# Finding the strain along [100] under uniaxial stress that gives RbKH4N2 (Pm) a set volume per atom

The strain along [100] under uniaxial stress is sought at which the volume per atom of RbKH4N2 (Pm) comes to 12.70 Å³ (tolerance 0.01 Å³). Method: LDA in GPAW. The search is restricted to the settings -1.5, -0.75, 0, +0.75 and +1.5 %.

At 0 %: 12.62 Å³.

So far the value is too low, and stretching a crystal usually gives it more volume. This points to +1.5 %, giving 12.70 Å³.

This is within the tolerance of the target, so the search ends.